# Finding the strain along [010] under uniaxial stress that gives Cs2LiVS4 (Fddd) a wanted effective hole mass

We want to find the strain along [010] under uniaxial stress at which Cs2LiVS4 (Fddd) attains an effective hole mass of 2.02 mₑ, to within 0.01 mₑ. This is done with a series of calculations using PBEsol in GPAW. A run is possible at each of -1.2, 0, +1.2 and +2.4 %, and these are the only settings we can use.

We begin at 0 %, where the calculation yields 2.07 mₑ.

Because the value exceeds the target and one point alone does not reveal the trend, we add a run at -1.2 %, which yields 2.03 mₑ. This lies within the tolerance of the target, so the search ends here.